With PBE in Quantum ESPRESSO, 12 crystals of space group C2/c are calculated one at a time until a band gap within 0.200 eV of 1.238 eV is found. The table below lists the mean nearest-neighbour distance of each candidate, taken from earlier calculations.

| candidate | mean nearest-neighbour distance (Å) |
|---|---|
| NaLiC2 | 1.820 |
| Cu2Te | 2.511 |
| Ni4B3 | 1.988 |
| K2SiO3 | 1.990 |
| NaAlSi2O6 | 1.731 |
| In2PtBi2 | 2.865 |
| NaLiAg2O2 | 2.112 |
| BaC2 | 1.832 |
| Li2ZrO3 | 2.082 |
| K2GeO3 | 2.067 |
| K3GaP2 | 2.745 |
| ScTaO4 | 1.955 |

The choice is guided by earlier results for crystals of space group C2/c: in most of them, a larger mean nearest-neighbour distance is accompanied by a smaller band gap.

The calculation of In2PtBi2, as first candidate, yields 0.000 eV.

Since the value lies below the target, Cu2Te is chosen for its smaller mean nearest-neighbour distance of 2.511 Å. Its result is 0.285 eV.

Below target. Next: NaLiAg2O2, smaller mean nearest-neighbour distance (2.112 Å). Result: 1.076 eV.

This crystal meets the target of 1.238 eV, which concludes the search after three runs.